# Finding the strain along [0001] under uniaxial stress that gives Ge3N4 (P6_3/m) a chosen density

At what strain along [0001] under uniaxial stress does the density of Ge3N4 (P6_3/m) come to 5.01 g/cm³, within 0.01 g/cm³? I answered this with PBE calculations in SIESTA 5.4.2. The calculations were limited to the settings -1.6, -0.8, 0, +0.8 and +1.6 %. Any answer therefore refers to one of these values rather than to a point in between.

Starting at -0.8 % gives a value of 5.03 g/cm³. It is known that stretching a crystal usually lowers its density. As the result up to this point was too high, this pointed towards +0.8 %, which gave 4.98 g/cm³. A linear estimate from the last two runs puts the target at roughly -0.16 %, so the next run was at 0 %, the closest setting available. It gives 5.01 g/cm³. The result at 0 %, 5.01 g/cm³, meets the target of 5.01 g/cm³, and the search was complete after three runs.